This brief records a search among 11 crystals that contain strontium for a bulk modulus of 45.2 GPa (tolerance 2.0 GPa). Each candidate is calculated in turn with VASP 6.6.1 at the PBE level.

The table below lists the formation energy of each candidate, taken from previous calculations.

```
candidate     structure  formation energy (eV/atom)
SrCuSb     half-Heusler                       -0.55
Sr3SnO            Pm-3m                       -1.51
SrF2           fluorite                       -3.94
SrPbF4             R-3m                       -3.17
SrAu2            P6/mmm                       -0.74
Sr2CaO3           P-3m1                       -2.79
BaSrF4           P4/mmm                       -3.89
Sr4P2O           I4/mmm                       -1.55
Sr2ScTaO6          C2/m                       -3.22
SrTi2PbO6          Pmm2                       -2.75
K5SrCaP3          I-4m2                       -0.50
```

Previous calculations on crystals that contain strontium show that a lower bulk modulus is mostly found together with a higher formation energy. The next candidate is chosen with this in mind.

The first result, for SrAu2, is 51.8 GPa.

The value lies above the target. Moving to a higher formation energy, the next choice is K5SrCaP3 (formation energy: -0.50 eV/atom), with the result 21.0 GPa.

From the last two results, a straight line indicates a formation energy of roughly -0.69 eV/atom. SrCuSb, whose formation energy of -0.55 eV/atom is nearest among those left, gives 45.9 GPa.

Since the value is sufficiently close to the target of 45.2 GPa, this is the crystal that was being looked for. The search required three runs.